# Tuning the minimum direct gap of RbLuSe2 (R-3m) by shear strain between [11-20] and [1-100]

We want to find the shear strain between [11-20] and [1-100] at which RbLuSe2 (R-3m) has a minimum direct gap of 3.936 eV, to within 0.004 eV. The calculations are done with mBJ in VASP 6.6.1. We took the crystal structures from an earlier relaxation with PBE. Each run must use one of the settings 0, +2.25, +4.5 and +6.75 %. Other settings are not available.

At +4.5 %, the first calculation gives 3.847 eV. The value is below the target. A single run does not show the direction, so we try +6.75 % next and obtain 3.761 eV. A straight line through the two latest points gives about +2.2 %. We run the nearest available setting, +2.25 %, and get 3.927 eV. The last step went the right way but not far enough. We go further, to 0 %, and obtain 3.936 eV. The result is within the tolerance, which completes the search. In total we made four runs.

All of the runs discussed so far are gathered below, in the order in which they were made.

| strain (%) | minimum direct gap (eV) |
|---|---|
| 4.5 | 3.847 |
| 6.75 | 3.761 |
| 2.25 | 3.927 |
| 0 | 3.936 |